There are 8 films that contain zinc to choose from. We want one whose ionisation energy is 5.23 eV, within 0.06 eV, and we calculate one candidate at a time with optB88-vdW in CP2K. A different method, PBEsol, was used to relax the structures first. For every candidate, the band gap is already known from earlier calculations. Here they are.

| candidate | crystal structure | film | band gap (eV) |
|---|---|---|---|
| Zn5SeS4(11-20) | R3m | 3.8 Å | 2.81 |
| MgZn3O4(010) | Cm | 8.1 Å | 1.74 |
| ZnCd4Se3S2(100) | Imm2 | 8.3 Å | 1.65 |
| MgZnS2(11-20) | R3m | 3.9 Å | 3.12 |
| Zn5TeSe2S2(100) | Imm2 | 4.0 Å | 1.77 |
| Sr2ZnAsP(100) | Cmc2_1 | 8.4 Å | 0.51 |
| BaZn2P2(101) | I4/mmm | 7.6 Å | 0.70 |
| ZnCd2Te3(010) | Imm2 | 13.5 Å | 1.41 |

A trend from earlier results guides the choice. Among films that contain zinc, those whose band gap is larger mostly have an ionisation energy that is higher.

The search opens with Zn5TeSe2S2(100), whose ionisation energy turns out to be 5.32 eV.

The value is above the target. We therefore choose ZnCd4Se3S2(100), which has a smaller band gap of 1.65 eV, and obtain 5.92 eV.

The rule of thumb fails for ZnCd4Se3S2(100). Its result lies further from the target, so the band gap does not tell the whole story. We go on. We are above the target, so the next crystal should have a smaller band gap. BaZn2P2(101) fits, with 0.70 eV, and gives 4.86 eV.

The result falls short of the target. So we look for a larger band gap and take ZnCd2Te3(010), with 1.41 eV. Its result is 5.24 eV.

We are now within the tolerance, so this is the crystal the search was meant to find.